Which of 9 crystals that contain cadmium has a c-axis lattice thermal conductivity at 300 K of 5.13 W/(m K), within 0.20 W/(m K)? We calculate the c-axis lattice thermal conductivity at 300 K for one candidate at a time, using PBEsol in VASP 6.6.1.

Before we begin, it helps to see what is known. Earlier calculations give the following Debye temperatures for the candidates.

```json
[
  {"candidate": "CdZnS2 (P-4m2)", "elastic Debye temperature (K)": 274.9},
  {"candidate": "CdAg2SnTe4 (I-42m)", "elastic Debye temperature (K)": 155.0},
  {"candidate": "CdSnO3 (R-3)", "elastic Debye temperature (K)": 359.8},
  {"candidate": "CsCd4P3 (P4/mmm)", "elastic Debye temperature (K)": 203.0},
  {"candidate": "MgCd2Te3 (I-4m2)", "elastic Debye temperature (K)": 165.5},
  {"candidate": "Ga2CdSe4 (I-4)", "elastic Debye temperature (K)": 220.3},
  {"candidate": "In2CdSe4 (I-4)", "elastic Debye temperature (K)": 182.1},
  {"candidate": "Al2CdSe4 (I-4)", "elastic Debye temperature (K)": 238.0},
  {"candidate": "InCd2AgSe4 (I-42m)", "elastic Debye temperature (K)": 178.7}
]
```

A trend from earlier results guides the choice. Among crystals that contain cadmium, those whose Debye temperature is higher mostly have a c-axis lattice thermal conductivity at 300 K that is higher.

1. First in line is InCd2AgSe4. The calculated c-axis lattice thermal conductivity at 300 K is 2.79 W/(m K).
2. That is too low, so next we pick a crystal with a higher Debye temperature: Ga2CdSe4, at 220.3 K. It gives 5.12 W/(m K).

That value is near enough to the target, and we stop here with this crystal.